This search looked among 8 boron vacancies in crystals that contain oxygen for one with a defect formation energy of 10.43 eV, within 0.02 eV, calculating one candidate after another with PBEsol in VASP.

Values of the maximum shift of a host atom from earlier calculations are given below for all candidates.

```
candidate  crystal structure                       defect  max. shift of a host atom (Å)
BAsO4                    I-4  B vacancy, cell of 29 atoms                          0.716
MgTiB2O6                 R-3  B vacancy, cell of 39 atoms                          0.284
InBO3                   R-3c  B vacancy, cell of 39 atoms                          0.049
GaBO3                   R-3c  B vacancy, cell of 39 atoms                          0.040
BPO4                     I-4  B vacancy, cell of 29 atoms                          0.223
BaTiB2O6                 R-3  B vacancy, cell of 29 atoms                          0.192
Mg3B2O6                 Pnnm  B vacancy, cell of 43 atoms                          0.143
GaPbBO4                 Pnma  B vacancy, cell of 27 atoms                          0.445
```

Previous results for boron vacancies in crystals that contain oxygen indicated that the defect formation energy mostly fell as the maximum shift of a host atom rose, those with a larger maximum shift of a host atom having a lower defect formation energy. The search followed this.

1. The search began with the B vacancy in BAsO4, which gave 10.14 eV.
2. The value was below the target. A smaller maximum shift of a host atom was needed, and the B vacancy in GaPbBO4, at 0.445 Å, gave 10.39 eV.
3. The result was too low. Next came the B vacancy in MgTiB2O6, with a smaller maximum shift of a host atom of 0.284 Å, which gave 10.43 eV.

This crystal met the target within the tolerance, so the search ended here.